We look for the biaxial strain in the (001) plane at which KMgF3 (cubic perovskite) has a strain normal to the plane of 1.093 %, within 0.100 %. The runs use PBE in GPAW. Only the following settings are available for calculation: -1.6, -0.8, +0.8 and +1.6 %.

Starting at +0.8 % gives -0.491 %. The value so far is too low. Since a crystal that is stretched in a plane usually gets thinner across it, the next run uses -1.6 %. It gives 1.061 %. The tolerance is met, so no further run is needed.